# Search among crystals that contain calcium for a target density

Among 12 crystals that contain calcium, I searched for one with a density within 0.100 g/cm³ of 3.748 g/cm³, calculating the candidates one at a time with rigid-ion Morse in LAMMPS.

I already had the mean atomic mass for each candidate, as given below.

| candidate | mean atomic mass (u) |
|---|---|
| BaCaZr2O6 (Amm2) | 45.59 |
| CaZnO2 (P4/mmm) | 34.36 |
| CaZnO2 (Cmmm) | 34.36 |
| BaCaTi2O6 (Fm-3m) | 36.91 |
| BaCaZr2O6 (P4/mmm) | 45.59 |
| Ca3ZrSn2O9 (Cmmm) | 39.52 |
| Ca6Ti2ZnCoO12 (R32) | 29.66 |
| Ca6ZrO8 (Fm-3m) | 30.65 |
| Ca3MgO4 (P4/mmm) | 26.07 |
| Ca3SiO5 (R3m) | 25.37 |
| BaCaSn2O6 (Amm2) | 51.08 |
| CaZn3O4 (C2/m) | 37.53 |

For crystals that contain calcium, earlier results indicate that a higher mean atomic mass mostly goes with a higher density, and I chose the candidates with this in mind. A first run for BaCaZr2O6 (Amm2) gives 5.240 g/cm³. That is too high, so I turned next to a crystal with a lower mean atomic mass: CaZnO2 (Cmmm), whose mean atomic mass is 34.36 u. It gives 3.694 g/cm³. This is the crystal sought, with a value that matches 3.748 g/cm³ within the tolerance.